This section asks one question. What biaxial strain in its plane gives GeSn2Se6 (single layer) a film height of 2.97 Å, within 0.01 Å? Runs with PBEsol in GPAW 26.7.0 settle it. The available settings are 0, +1.5, +3 and +6 %. No others can be used.

The search begins at 0 %, with a result of 3.11 Å. The search started from an extreme setting. That run gave a value that was too high. All remaining settings therefore lie on one side. The next choice was +3 %, which gave 3.04 Å. The last two runs define a straight line. It meets the target near +6.0 %. The nearest setting we can use is +6 %, which gives 2.97 Å. This is within the tolerance, and the search ends.